The task is to find the biaxial strain in the (0001) plane at which SiC (wurtzite) has a strain normal to the plane of 0.154 %, to within 0.010 %. The strain normal to the plane is calculated with PET-OMat-S+D3(BJ) in UPET 0.3.1. Calculations can only be carried out at the following settings: -1, -0.5, +0.5 and +1 %.

The first run, at +0.5 %, gives -0.064 %. It is known that a crystal that is stretched in a plane usually gets thinner across it. Since the value so far is too low, this points the search toward -1 %, and that setting gives 0.153 %. That result is close enough to 0.154 %, and the search stops after two runs.